The aim is to identify, among 9 crystals of space group R3m, a crystal with a volume per atom within 0.30 Å³ of 26.21 Å³. The volume per atom is obtained with PBE+D3 in CP2K 2026.2 for a single candidate at a time. Known in advance for all candidates is the mean atomic mass, as listed here:

```
candidate,mean atomic mass (u)
Al5Ga2As5P2,50.78
In2TeSe,109.05
SiGeSn2,84.53
In2SbAs,106.58
In2SeS,85.17
HgCdSe2,117.74
Ga2SbAs,84.03
Al2SbAs,62.66
Al2SbP,51.67
```

For crystals of space group R3m, previous results indicate that the volume per atom is mostly larger where the mean atomic mass is higher. The choice of the next candidate is based on this trend.

1. The search begins with In2TeSe. Its volume per atom is calculated to be 33.30 Å³.
2. Being too high, this result points to a crystal with a lower mean atomic mass. The choice falls on Al2SbAs (62.66 u), which yields 26.33 Å³.

Its value lies within the tolerance, and this crystal is accordingly the one that was sought. The search required two runs.